# The biaxial strain in the (0001) plane required for a chosen mean nearest-neighbour distance in AgAu3O2 (R-3m)

The mean nearest-neighbour distance of AgAu3O2 (R-3m) depends on the biaxial strain in the (0001) plane. We seek the setting that gives 2.100 Å, within 0.001 Å, using calculations with TPSS in VASP. Runs may be carried out at -1.5, -0.75, 0, +0.75 and +1.5 %, and at no other settings.

A first calculation at +1.5 % gives a value of 2.086 Å. The first run was placed at one end of the range of settings, and its result came out too low. Only settings on one side are left to try, so the search moves to +0.75 %, which gives 2.089 Å.

Drawing a straight line through the two most recent points, we expect the target at roughly −2.00 %. The closest setting we can use is −1.5 %. It gives 2.100 Å. This value is close enough to 2.100 Å, and the search is complete after three runs.